## SiC (P3m1): adjusting the biaxial strain in the (0001) plane to match a given volume per atom

Here is a search problem. For SiC (P3m1), at which biaxial strain in the (0001) plane does the volume per atom come to 10.63 Å³ within 0.06 Å³? The runs use PET-MAD-S 1.6+D3(BJ) in UPET. The available settings are limited to -1.5, 0, +1.5 and +3 %.

At 0 %, the first calculation gives 10.24 Å³. The value so far is too low. Since stretching a crystal usually gives it more volume, the next setting should be +1.5 %. It gives 10.52 Å³. The last step went the right way but not far enough, so we go further to +3 %. This gives 10.80 Å³. The target of 10.63 Å³ lies between the results for +1.5 % and +3 %, which are neighbours among the available settings, but neither result is within the tolerance. The closest is +1.5 %, with 10.52 Å³. A straight line between the two results would reach the target at about +2.1 %.